Goal: a Debye temperature of 828.66 K, within 20.00 K, among 11 crystals that contain aluminium. Candidates are run singly with PBEsol in Quantum ESPRESSO 7.5. The candidates and their mean nearest-neighbour distances, from earlier calculations:

| candidate | structure | mean nearest-neighbour distance (Å) |
|---|---|---|
| AlGa2SbAs2 | I-4m2 | 2.4990 |
| AlGa2BN4 | P-42m | 1.7415 |
| Al2GaN3 | P-3m1 | 2.0434 |
| AlInAs2 | Pmn2_1 | 2.4937 |
| AlGaIn2O6 | R3 | 1.9560 |
| Li2AlPd | F-43m | 2.6133 |
| InAlN2 | P-4m2 | 1.9746 |
| YSc2Al3N6 | C2/m | 2.0501 |
| AlB2SbP2 | P3m1 | 2.1187 |
| Al2Ir | P4/mmm | 2.5441 |
| AlBP2 | P-4m2 | 2.1100 |

Earlier results for crystals that contain aluminium show that those with a larger mean nearest-neighbour distance mostly have a lower Debye temperature. This guides the choice of the next candidate. Candidate one, Al2GaN3, yields 966.53 K. To bring the value down, AlB2SbP2 (mean nearest-neighbour distance 2.1187 Å, so larger) is tried: 562.57 K. A straight-line estimate gives a mean nearest-neighbour distance of about 2.0691 Å. Of the remaining candidates, YSc2Al3N6 at 2.0501 Å is nearest. Result: 843.66 K. That meets the target within the tolerance. This crystal is the one sought, and the search ends here.